Among 13 crystals that contain selenium, the one with a bulk modulus of 117 GPa, within 3 GPa, is sought. The bulk modulus is calculated with PET-MAD-S 1.6 in UPET for one candidate at a time. The following table lists the volume per atom of every candidate, as known from earlier calculations.

| candidate | structure | volume per atom (Å³) |
|---|---|---|
| Zn2Cd4Te3Se3 | Cm | 29.701 |
| Ti8SeC2S | C222 | 15.789 |
| Be4CdSe4S | Imm2 | 18.592 |
| Hf2Sn2TeSe2S5 | P1 | 25.242 |
| Al4Cd2Se3S5 | Cm | 20.706 |
| GaAuTeSe | P3m1 | 27.639 |
| Pb2SeS | P2/m | 28.134 |
| Zn3Cd3Te4SeS | Pm | 28.988 |
| CdCu2SiSe4 | Aem2 | 22.854 |
| Hg5Se2S3 | R3m | 27.562 |
| Cd6TeSeS4 | Cm | 22.005 |
| YNbSeN2 | P-6m2 | 15.665 |
| ZnHgSe2 | P6_3mc | 26.063 |

For crystals that contain selenium, it is known from earlier results that a larger volume per atom is mostly accompanied by a lower bulk modulus. This trend is used to select the next candidate. The first candidate is CdCu2SiSe4, for which a bulk modulus of 57 GPa is obtained. A smaller volume per atom is sought in the next candidate because the last result lies below the target. This leads to Ti8SeC2S, with 15.789 Å³, which gives 119 GPa. The search is complete after two runs: Ti8SeC2S gives 119 GPa, which meets the target of 117 GPa.